Here we look for a pressure that brings the mean nearest-neighbour distance of Rh (fcc) to 2.659 Å. The tolerance is 0.002 Å. The runs use PBEsol in Quantum ESPRESSO. Pick from 0, 3, 6 and 12 GPa. Those are the only settings we can run.

The first try is at 0 GPa, and it gives 2.675 Å.

With the value too high, we look to what we know: pressure usually brings the atoms closer together. This points to 3 GPa, which gives 2.666 Å.

A straight line through the last two points meets the target at roughly 5.3 GPa. So we try 6 GPa next. The result is 2.658 Å.

At 6 GPa, the value is 2.658 Å. That meets the target of 2.659 Å. It took three runs.